So, for Cu3SeS2 (P-6m2), we're looking for the strain along [0001] under uniaxial stress where the density comes out at 5.46 g/cm³, within 0.01 g/cm³. Each run is a PBEsol calculation in Quantum ESPRESSO. Before guessing, remember that the setting can only be -2.4, -1.2, 0, +1.2 and +2.4 %, because those are the runs we are able to do.

Our first run is at 0 %, and it returns 5.38 g/cm³.

We are too low at this point. The physics helps here: stretching a crystal usually lowers its density. So we move to -2.4 %, and that gives 5.46 g/cm³.

Here the result is inside the tolerance, and the search is done after two runs.